We used GPAW 26.7.0 with HSE06@PBE to work out which strain along [1-100] under uniaxial stress gave Al2O3 (R-3c) a minimum direct gap of 7.73 eV, allowing 0.04 eV either way. All the crystal structures had been relaxed beforehand with PBEsol, and those were the structures the calculations used. Only the settings 0, +1.5, +3 and +4.5 % are admissible for the calculations.

Our first try was at 0 %, which came out at 7.98 eV.
That first run, at the outermost setting, gave a value that was too high. Nothing lay past it, so we went the other way to +3 %, and the result was 7.62 eV.
A straight line through the last two runs reached the target at about +2.1 %. The nearest setting available was +1.5 %, and it gave 7.80 eV.
We ran out of settings without a match. The neighbouring settings +1.5 % and +3 % bracketed 7.73 eV, yet both results missed the tolerance. Of the two, +1.5 % came closest, at 7.80 eV. Drawing a straight line between them put the target at roughly +2.1 %.